## The formation energy of crystals that contain germanium: looking for a match

We search 11 crystals that contain germanium for a formation energy of -0.306 eV/atom, allowing 0.070 eV/atom either way. One candidate at a time, the formation energy is calculated with PBEsol in VASP.

Earlier calculations give us a starting point: the volume per atom of each candidate, shown in the table below.

| candidate | structure | volume per atom (Å³) |
|---|---|---|
| GePb2C | Pm | 21.68 |
| Ge3SnTe2Se2 | R3m | 25.16 |
| Zr2Hf2Si3GeO16 | P-4m2 | 11.01 |
| Mg2GePbO4 | Cm | 13.13 |
| Ge2BiSbSe5 | Cm | 25.83 |
| Cu5Ge2 | R-3m | 13.34 |
| Ni4Pt3SiGe3 | P3m1 | 13.93 |
| SiGe3 | P3m1 | 21.95 |
| Ge4PbTe2Se3 | I4mm | 25.48 |
| LuYMgGe2 | Cmmm | 21.07 |
| Pd4Si3Ge | Pm | 14.86 |

When choosing among crystals that contain germanium, it helps that a larger volume per atom has mostly gone with a higher formation energy in earlier results for such crystals. We let this guide the search.

Our first calculation is for Zr2Hf2Si3GeO16, with a result of -3.136 eV/atom.

That is too low, so next we take a crystal with a larger volume per atom: Ge2BiSbSe5, whose volume per atom is 25.83 Å³. It gives -0.241 eV/atom.

That makes this crystal the one we wanted, and the search is done.